### A search of crystals that contain selenium for a given minimum direct gap

Problem: find one of 10 crystals that contain selenium with a minimum direct gap of 0.818 eV, allowing 0.100 eV. Calculations use G0W0@PBE in VASP 6.6.1, one candidate at a time. The crystal structures were relaxed beforehand with PBE. Each candidate's mean atomic mass, known in advance, is given below.

| candidate | mean atomic mass (u) |
|---|---|
| BaSe (rock salt) | 108.15 |
| CaSe (rock salt) | 59.52 |
| Zn2TeSe (R3m) | 84.33 |
| SrSe (rock salt) | 83.30 |
| Sc2SeO2 (I4/mmm) | 40.18 |
| PbSe (rock salt) | 143.09 |
| BaCaSeO (P4/mmm) | 68.09 |
| Cs2Se (P6_3/mmc) | 114.93 |
| MgSe (wurtzite) | 51.64 |
| MgSe (rock salt) | 51.64 |

Earlier results for crystals that contain selenium show that those with a higher mean atomic mass mostly have a smaller minimum direct gap. This guides the choice of the next candidate.

The first candidate is Sc2SeO2. Its minimum direct gap comes out as 3.437 eV. The result exceeds the target. We therefore choose BaSe, whose mean atomic mass is higher (108.15 u), and obtain 3.462 eV. Contrary to the expected trend, BaSe lies further from the target. The mean atomic mass alone does not decide the outcome, and we proceed. Since the value lies above the target, we turn to a crystal with a higher mean atomic mass, namely PbSe with 143.09 u, and obtain 0.776 eV. The result meets the target of 0.818 eV, so this is the crystal that was looked for.